**Searching crystals of space group Ama2 that contain tellurium for a wanted lattice parameter b**

Using PBEsol in VASP 6.6.1, candidates among 13 crystals of space group Ama2 that contain tellurium are calculated one by one until one has a lattice parameter b within 0.0100 Å of 8.7681 Å. The mean atomic mass of each candidate is already known:

```
candidate	mean atomic mass (u)
ZnCdSiTe4	102.33
MgAg2GeTe4	102.88
Al2CuAgTe4	91.97
Al2CdTe2Se2	82.79
MgAg2SiTe4	97.32
CdCu2SiTe4	97.25
GaAgTe2	108.20
ZnAg2SnTe4	113.78
MgAg2SnTe4	108.64
AlCuTe2	86.43
Cu2HgGeTe4	113.84
CdAg2SnTe2Se2	107.50
CdCu2SnTe4	108.58
```

Earlier results for crystals of space group Ama2 that contain tellurium show that those with a higher mean atomic mass mostly have a larger lattice parameter b. This guides the choice of the next candidate.

1. First comes CdAg2SnTe2Se2. Its lattice parameter b is 8.7972 Å.
2. Too high. Next is MgAg2GeTe4, chosen for its lower mean atomic mass of 102.88 u, and it gives 8.9231 Å.
3. The result for MgAg2GeTe4 moved away from the target, against the rule of thumb, so mean atomic mass is not all that counts. The search continues. Since the value is too high, the search moves to a lower mean atomic mass. The choice is Al2CuAgTe4 (91.97 u), which gives 8.6328 Å.
4. From the last two results, a linear estimate points to a mean atomic mass of about 97.05 u. Of the remaining crystals, CdCu2SiTe4, at 97.25 u, is nearest. It gives 8.5535 Å.
5. With CdCu2SiTe4, the result moved away from the target, which the rule of thumb did not predict. Mean atomic mass is not everything, and the search continues. Since the value is too low, the search moves to a higher mean atomic mass. The choice is ZnCdSiTe4 (102.33 u), which gives 8.8709 Å.
6. The straight line through the last two points meets the target at a mean atomic mass near 100.68 u. The candidate closest to this is MgAg2SiTe4 (97.32 u): 8.7593 Å.

That matches the target of 8.7681 Å, and the search stops after six runs.